## Longitudinal speed of sound screening across crystals that contain gallium

Sought: a crystal, out of 10 crystals that contain gallium, whose longitudinal speed of sound is within 0.100 km/s of 5.748 km/s. Method: MACE-MPA-0. Program: MACE. One candidate per run.

Table: volume per atom of the candidates, from earlier calculations.

```
candidate     structure  volume per atom (Å³)
AlGa2SbN2            Cm                  18.0
Sc2AlGa            Cmmm                  19.2
AlGa2SbAs2        I-4m2                  25.4
Ga3AlN4            R-3m                   9.4
Al5GaAs5P            Cm                  22.9
AlGaIn4N6            Cm                  14.2
Li2GaInO4          C2/m                  10.3
GaIn3Sb2As2        P3m1                  31.5
V2Ga2Fe3Co          R3m                  11.9
GaInAg2TeSe3         P1                  28.9
```

The selection uses a trend seen in earlier results for crystals that contain gallium: a larger volume per atom mostly comes with a lower longitudinal speed of sound.

V2Ga2Fe3Co is taken first. Result: 6.261 km/s.

Since the result exceeds the target, the search turns to AlGaIn4N6, whose volume per atom is larger, at 14.2 Å³. Its result is 5.862 km/s.

Too high. Moving to a larger volume per atom, Sc2AlGa (19.2 Å³) is calculated next and gives 5.779 km/s.

With a deviation from 5.748 km/s inside the tolerance, this crystal is the one sought.